At which biaxial strain in the (0001) plane does the birefringence of AlGaO3 (R3c) reach -0.0417? We allow a tolerance of 0.0020 and find the answer with LDA calculations in VASP. It helps to know from the start that runs are possible only at 0, +1.2, +2.4 and +3.6 % and at no setting in between.

We begin at 0 %. This first run gives -0.0291.

A value that is too high at an extreme setting narrows the search a good deal: only the settings on one side are left. Following this, we move on to +2.4 %. The calculation gives -0.0539.

A linear estimate from the last two runs puts the target at about +1.2 %. The nearest setting we can use is +1.2 %, which gives -0.0421.

This is within the tolerance, so we stop. In total the search needed three runs.